Target transverse strain for Sb4Te5S (Pm): search over strain along [001] under uniaxial stress

Calculations with PET-OMat-S+D3(BJ) in UPET 0.3.1 are used to determine the strain along [001] under uniaxial stress at which the transverse strain of Sb4Te5S (Pm) equals -0.6 %, within 0.1 %. Runs can be performed at -3, -1.5, +1.5 and +3 %, and at no other setting.

The search starts at +1.5 %, with a result of -0.4 %.
It is known that a crystal that is stretched in one direction usually shrinks across it. As the value was too high, the search moved to +3 %, and the result was -0.9 %.
The search ends without a match. The settings +1.5 % and +3 % are adjacent, and their results bracket the target of -0.6 %, yet both fall outside the tolerance. The closest result, -0.4 %, belongs to +1.5 %. A straight line between the two results meets the target at approximately +2.1 %.